We search 10 crystals of space group Imm2 that contain arsenic for a lattice parameter a of 3.70 Å within 0.03 Å, computing one candidate at a time with PBE+D3 in CP2K 2026.2.

The table gives the mean atomic mass, already known, for every candidate.

| candidate | mean atomic mass (u) |
|---|---|
| Al3In2Sb4As | 87.3 |
| GaIn2AsP2 | 72.7 |
| In3Sb2As | 110.5 |
| Al3Ga2Sb4As | 78.2 |
| GaIn2Sb2As | 103.0 |
| Al3As2N | 40.8 |
| In3As2P | 87.5 |
| Al3B2Sb4As | 66.5 |
| In2B3As5 | 63.7 |
| GaIn2As3 | 87.4 |

We pick candidates with a simple rule that holds for crystals of space group Imm2 that contain arsenic: a higher mean atomic mass usually comes with a larger lattice parameter a. For In3Sb2As, the first candidate, you obtain 4.58 Å. To bring the value down, you take Al3As2N, with a lower mean atomic mass (40.8 u), and obtain 3.71 Å. The value is close enough to 3.70 Å, so this crystal is the answer.